Problem: find the biaxial strain in the (001) plane for which the calculated mean nearest-neighbour distance of In2Cu2SnSb (P-4m2) lies within 0.003 Å of 2.784 Å. Method: PBEsol, in GPAW. Only the following settings are available for runs: 0, +1.5, +3 and +4.5 %.

We begin at 0 % and obtain 2.747 Å. Our current result is too low. We know that stretching a crystal usually moves its atoms apart, and this tells us to move to +3 %. There the value is 2.783 Å. Since this is within the tolerance, the search is finished after two runs.